The aim is to find the biaxial strain in the (001) plane at which the density of AlN (zinc blende) comes to 3.17 g/cm³, within 0.01 g/cm³, using PBE calculations in the unnamed plane-wave code. The accessible settings are limited to -1.6, -0.8, 0, +0.8 and +1.6 %, and no intermediate values can be run.

The search starts at 0 %, which gives 3.19 g/cm³. At this stage the value is too high. Given that stretching a crystal usually lowers its density, +0.8 % is the setting to try next, and it gives 3.17 g/cm³. Here the result falls within the tolerance, which concludes the search.